Using tblite 0.8.0 with GFN1-xTB, we search for the strain along [1-100] under uniaxial stress that brings the density of W2Se3S (P3m1) to 9.579 g/cm³ within 0.007 g/cm³. Calculations are available only at -1, -0.5, 0, +0.5 and +1 %.

The search begins at -0.5 %, with a result of 9.651 g/cm³. 0 % is chosen next because the value is too high and stretching a crystal usually lowers its density. This run gives 9.617 g/cm³.

Linear estimation from the two latest runs gives about +0.56 %. The nearest available setting is +0.5 %, which returns 9.582 g/cm³. This value falls inside the tolerance, which concludes the search.